Using SCAN in VASP, we went through 13 crystals of three elements one candidate at a time, looking for one with a minimum direct gap of 6.36 eV, within 0.20 eV. We used structures that had previously been relaxed with r2SCAN.

For guidance we list the known mean atomic mass of each candidate:

```
candidate  structure  mean atomic mass (u)
LaAlO3          P3m1                  42.8
SiGeO4          Pmma                  27.5
Be5HgTe6          Cm                  84.3
BiVO4         I4_1/a                  54.0
NaReO4        I4_1/a                  45.5
K2SnBr6        Fm-3m                  75.1
BeCd4Se5         I-4                  85.4
CaZn2O3       I4/mmm                  36.5
Bi4S3O3         P2/m                  98.0
MgZn3O4         R-3m                  35.6
MgSiO3           R3c                  20.1
Cd2PbS3        P-3m1                  88.0
Cd3SeS2        P-3m1                  80.1
```

Earlier work on crystals of three elements shows that their mean atomic mass and minimum direct gap mostly move in opposite directions: a higher mean atomic mass tends to mean a smaller minimum direct gap. This informs our choice.

1. For K2SnBr6, the first candidate, we obtain 1.54 eV.
2. Since the value is too low, the next candidate should have a lower mean atomic mass. We chose MgSiO3, with 20.1 u, and found 6.43 eV.

This is within the tolerance of the target value, so this crystal is the one we were looking for, found after two runs.